Finding the thickness of a film with (11-20) faces that gives AlGaBAs3 (P3m1) a desired mean nearest-neighbour distance

At which thickness of a film with (11-20) faces does the mean nearest-neighbour distance of AlGaBAs3 (P3m1) come to 2.262 Å, within a tolerance of 0.001 Å? To answer this, a series of PBE calculations was run in the unnamed plane-wave code. Calculations are available only at 3.8, 5.8, 7.7 and 9.6 Å, so the answer can be given only in terms of these settings.

Starting at 5.8 Å, the first run returns 2.226 Å. Since the result is too low and the direction of change is not yet known, a second run is carried out at 3.8 Å, which yields 2.211 Å.

The last step went the wrong way, so the next run is made on the other side, at 9.6 Å, giving 2.262 Å. No further calculation is required, as this result already lies within the tolerance.

All of the calculations mentioned in this section are gathered in the following table, which preserves the order in which they were made.

```json
[
  {"thickness (Å)": 5.8, "mean nearest-neighbour distance (Å)": 2.226},
  {"thickness (Å)": 3.8, "mean nearest-neighbour distance (Å)": 2.211},
  {"thickness (Å)": 9.6, "mean nearest-neighbour distance (Å)": 2.262}
]
```